The aim is to find the share of Hf replaced by Ti at which ZrHf3O8 (P-42m) has a formation energy of -3.84 eV/atom, to within 0.02 eV/atom. Calculations use r2SCAN in VASP 6.6.1. Calculations can be done at 0, 33.3, 66.7 and 100 % only, which sets the resolution of the answer.

At 100 %, the first result is -3.37 eV/atom. Run one was made at the edge of the available settings. Its value was too high, which leaves settings on one side only. Setting 66.7 % comes next and gives -3.58 eV/atom. A straight line through the last two runs reaches the target at about 25 %. The nearest available setting is 33.3 %, which gives -3.72 eV/atom. From the last two runs, a linear estimate gives 5 %. At 0 %, the closest available setting, the result is -3.85 eV/atom. This is within the tolerance, so the search stops here.